## Adjusting the biaxial strain in the (11-20) plane to bring Cd2Hg2SeS3 (P3m1) to a target density

The task is to find the biaxial strain in the (11-20) plane for which the density of Cd2Hg2SeS3 (P3m1) equals 6.444 g/cm³, allowing 0.004 g/cm³. Runs are done with PBEsol in VASP. The available settings are -1.5, -1, -0.5 and 0 %. No runs are possible between or beyond them.

Starting at 0 % gives 6.394 g/cm³. The result is too low, and stretching a crystal usually lowers its density. Moved to −1 % accordingly, which gives 6.447 g/cm³. This is close enough to 6.444 g/cm³, so the search ends here, after two runs. The runs, interpolated, would give exactly 6.444 g/cm³ at about −0.943 %.